Finding a crystal with a given c-axis Drude plasma energy among crystals that contain scandium

The task is to pick, from 14 crystals that contain scandium, one with a c-axis Drude plasma energy of 6.247 eV, allowing 0.200 eV either way. The c-axis Drude plasma energy of each candidate is calculated with r2SCAN in the unnamed plane-wave code, one at a time. For each candidate, the volume per atom is known from previous calculations. These values are collected here.

| candidate | volume per atom (Å³) |
|---|---|
| ScHfN2 (R-3m) | 11.5 |
| Sc2AsS (R-3m) | 19.1 |
| Sc2SeS (R-3m) | 19.0 |
| ScZrN2 (R-3m) | 11.7 |
| Sc2Co (I4/mcm) | 18.5 |
| Sc2C (CdI2 type) | 18.0 |
| ScHf5 (P-62m) | 22.5 |
| ScCu3 (I4/mmm) | 13.9 |
| Sc2PSe (R-3m) | 19.6 |
| Sc2GaCu (P4/mmm) | 17.9 |
| Sc2GeTe (R-3m) | 23.4 |
| Sc2GaC2 (I4/mmm) | 13.7 |
| ScTiN2 (R-3m) | 10.3 |
| ScTe (NiAs type) | 25.7 |

Our choice was guided by earlier results for crystals that contain scandium, which show that those with a larger volume per atom mostly have a lower c-axis Drude plasma energy. The calculation for Sc2GeTe, the first candidate, gives 2.054 eV. This is too low, so we next take a crystal with a smaller volume per atom: ScHfN2, whose volume per atom is 11.5 Å³. It gives 6.812 eV. A straight line through the last two results puts the target at a volume per atom of about 12.9 Å³. Of the candidates left, Sc2GaC2 comes nearest, with 13.7 Å³, and it gives 4.032 eV. The last two results define a straight line, which meets the target at a volume per atom of about 11.9 Å³. Of the remaining candidates, ScZrN2 with 11.7 Å³ is nearest to this, and it gives 6.320 eV. So this is the crystal that was sought, and the search ends at this point.